## A crystal with the wanted transverse speed of sound among crystals that contain indium

Target: a transverse speed of sound of 2.5 km/s, within 0.1 km/s, among 13 crystals that contain indium. Each candidate is calculated separately with SevenNet-0 in SevenNet 0.13.0. For reference, the mean atomic mass of each candidate, known beforehand:

```json
[
  {"candidate": "AlInAu (half-Heusler)", "mean atomic mass (u)": 112.9},
  {"candidate": "Ga2In2SiO8 (C2/m)", "mean atomic mass (u)": 40.4},
  {"candidate": "Sc3InN4 (R-3m)", "mean atomic mass (u)": 38.2},
  {"candidate": "AlGaInN3 (P3m1)", "mean atomic mass (u)": 42.3},
  {"candidate": "In3SbAs2 (Cm)", "mean atomic mass (u)": 102.7},
  {"candidate": "Y2Sc4Al3InN10 (C2/m)", "mean atomic mass (u)": 34.7},
  {"candidate": "Sc9InSn2B3 (P-3m1)", "mean atomic mass (u)": 52.6},
  {"candidate": "In6As5P (Cm)", "mean atomic mass (u)": 91.2},
  {"candidate": "Sc2GaInO6 (P-6m2)", "mean atomic mass (u)": 37.0},
  {"candidate": "TaNbIn2O8 (P2)", "mean atomic mass (u)": 52.6},
  {"candidate": "Y3In2N5 (Immm)", "mean atomic mass (u)": 56.6},
  {"candidate": "Ce2InO2 (I4/mmm)", "mean atomic mass (u)": 85.4},
  {"candidate": "In6SbAs2P3 (P31m)", "mean atomic mass (u)": 87.8}
]
```

The choice leans on earlier results for crystals that contain indium, where a higher mean atomic mass has mostly meant a lower transverse speed of sound.

Starting with Sc3InN4, the calculated transverse speed of sound is 4.0 km/s. Too high. Going to a higher mean atomic mass, I picked Ce2InO2 (85.4 u), which gives 2.3 km/s. That's too low, so next is a crystal with a lower mean atomic mass: Y3In2N5, at 56.6 u. It gives 3.4 km/s. Nothing found after three runs. The goal was 2.5 km/s, and the results point to a mean atomic mass somewhere between 56.6 u and 85.4 u. No candidate left to try sits in that range. The nearest value came from Ce2InO2, with 2.3 km/s.